The goal is the share of Si replaced by P at which Si3Ge (P-6m2) has a lattice parameter c of 12.65 Å, to within 0.02 Å. Runs use LDA in CP2K. Settings available for runs: 0, 1.85, 4.17 and 16.67 %. Intermediate values are not covered.

We start at 16.67 % and obtain 12.30 Å. Since the first run already sat at the end of the range and fell short of the target, only settings on one side are left. Next is 4.17 %: 12.57 Å. A straight line through the two latest runs hits the target near 0.5 %, so the next run is at 0 %. It gives 12.65 Å. This is within the tolerance, so the search ends.